## Si (diamond): the share of Si replaced by Ge that gives the wanted transverse speed of sound

The share of Si replaced by Ge at which the transverse speed of sound of Si (diamond) reaches 4.614 km/s, within 0.090 km/s, is sought by calculations with WC in SIESTA. No settings other than 0, 12.5, 50 and 75 % were considered in the runs.

At 50 %, the first run yields 3.871 km/s. The value falls short of the target, but the direction of change cannot be told from a single run. A further run at 0 % gives 5.110 km/s. From the last two runs, a straight line suggests about 20 %. The closest setting available is 12.5 %, which yields 4.669 km/s. This result lies within the tolerance, so no further runs are made.